## Finding the biaxial strain in the (001) plane that gives Ga3Ni9C (P4/mmm) a chosen volume per atom

We want to find the biaxial strain in the (001) plane at which Ga3Ni9C (P4/mmm) has a volume per atom of 11.412 Å³, give or take 0.010 Å³. To do so, we run calculations with PBE in VASP 6.6.1. Only the following settings can be computed: -1.5, -0.75, 0, +0.75 and +1.5 %.

At +0.75 %, the starting point, the result is 11.355 Å³. The value so far is too low. Since stretching a crystal usually gives it more volume, the next setting to try is +1.5 %, on the side this points to. It gives 11.412 Å³. With this, the target of 11.412 Å³ is met within the tolerance, and no further runs are needed.